# Finding the strain along [001] under uniaxial stress that gives HfPtSi (half-Heusler) a target minimum direct gap

At which strain along [001] under uniaxial stress does the minimum direct gap of HfPtSi (half-Heusler) come to 2.56 eV, within 0.01 eV? To answer this, LAK calculations are run in VASP at several settings. The set of settings for which runs can be carried out is fixed to 0, +1, +2 and +3 %.

Starting at +1 %, the calculation returns 2.62 eV. The value so far is too high, but one run gives no direction. A second run at +2 % gives 2.56 eV. With this result inside the tolerance, the workflow stops, having used two runs in total.